Selection among crystals of two elements by volume per atom

Among 11 crystals of two elements, which one has a volume per atom of 15.4 Å³, to within 0.4 Å³? Candidates are calculated one after the other with LDA+SOC in the unnamed code.

For all candidates, the mean atomic mass is available in advance. The values are as follows.

| candidate | mean atomic mass (u) |
|---|---|
| AlPt3 (I4/mcm) | 153.1 |
| TaPd (P4/nmm) | 143.7 |
| WSi2 (I4/mmm) | 80.0 |
| CoSi2 (fluorite) | 38.4 |
| MoS2 (R3m) | 53.4 |
| Y2Se3 (P-3m1) | 82.9 |
| ScTe (rock salt) | 86.3 |
| NbC (zinc blende) | 52.5 |
| AlPd3 (I4/mcm) | 86.6 |
| TaPd (R-3m) | 143.7 |
| NiSi2 (fluorite) | 38.3 |

Among crystals of two elements, a higher mean atomic mass has mostly been found together with a larger volume per atom in earlier results, and the search is directed accordingly.

Starting with AlPd3, the result obtained is 13.9 Å³.

This is too low, so a crystal with a higher mean atomic mass is chosen next: TaPd (R-3m), with a mean atomic mass of 143.7 u. It gives 15.6 Å³.

The value agrees with the target of 15.4 Å³ within the tolerance, so this crystal is the one being looked for.